Find the biaxial strain in the (0001) plane at which CuSbPCl (P3m1) has a volume per atom of 19.951 Å³, within 0.030 Å³. The runs use PBE+D3(BJ) in Quantum ESPRESSO 7.5. The search is restricted to -2.25, -1.5, -0.75 and 0 %, since no other settings can be run.

A first run at -1.5 % yields 20.043 Å³. With the value too high and given that stretching a crystal usually gives it more volume, the search moves to -2.25 %. Result: 19.884 Å³. Neither -2.25 % nor -1.5 % is within the tolerance, although 19.951 Å³ lies between their results. Of the two, -2.25 % is closer, with 19.884 Å³. Straight-line interpolation puts the target at about -1.93 %.